Zn4SeS3 (Pm): the strain along [001] under uniaxial stress required for a given band gap

The question was at which strain along [001] under uniaxial stress the band gap of Zn4SeS3 (Pm) reaches 1.51 eV, within 0.01 eV. It was answered by calculations with LDA in GPAW 26.7.0. All structures used here had first been relaxed with r2SCAN. Only -0.75, 0, +0.75 and +1.5 % are available as settings for these runs.

The first run, at −0.75 %, gave 1.61 eV. Since the first run already used an extreme setting and its value came out too high, the search could only continue in one direction. The next run was made at 0 %, which gave 1.58 eV. The last two runs, joined by a straight line, reach the target at about +1.75 %. The run at +1.5 %, the nearest available setting, gave 1.52 eV. This lies within the tolerance, and the search was stopped after three runs.